The task is to find the biaxial strain in the (0001) plane at which the mean nearest-neighbour distance of Co2Ni3Pd (P3m1) reaches 2.411 Å, within 0.002 Å. Calculations with PBEsol in VASP 6.6.1 answer it. The search is limited to -4.5, -3, -1.5 and 0 %. Runs cannot be made at any other setting.

The opening run uses 0 %. It yields 2.444 Å. So far the result is too high. Since stretching a crystal usually moves its atoms apart, the search moves to -3 %. That run gives 2.433 Å. The value moved toward the target but stopped short. So the next run goes further, to -4.5 %. The result is 2.411 Å. That is close enough to 2.411 Å. No further runs are needed.